Finding a crystal with a chosen band gap among crystals of space group R3m

Which of 10 crystals of space group R3m has a band gap of 0.49 eV, within 0.03 eV? The band gap is calculated with SCAN in VASP, one candidate at a time. The crystal structures had been relaxed beforehand with a different method, PBE.

For all candidates the mean atomic mass is known in advance, as listed here.

| candidate | mean atomic mass (u) |
|---|---|
| RbK3Te4Se | 88 |
| Y3Sc3InN7 | 44 |
| In2PN | 69 |
| Al5Sb4P | 65 |
| ZnCd4Te3S2 | 96 |
| GeSe | 76 |
| BaHfBiP | 139 |
| Y3Sc3GaN7 | 41 |
| Y3Sc3AlN7 | 38 |
| Ga6InSb7 | 99 |

Earlier results for crystals of space group R3m show that those with a higher mean atomic mass mostly have a smaller band gap. This guides the choice of candidates. The calculation for Y3Sc3InN7, the first candidate, gives a band gap of 0.77 eV. The result exceeds the target, so the search turns to a higher mean atomic mass. With In2PN, whose mean atomic mass is 69 u, the value is 0.00 eV. The result falls short of the target, so the search turns to a lower mean atomic mass. With Al5Sb4P, whose mean atomic mass is 65 u, the value is 0.50 eV. The crystal therefore meets the requirement, and the search stops after three runs.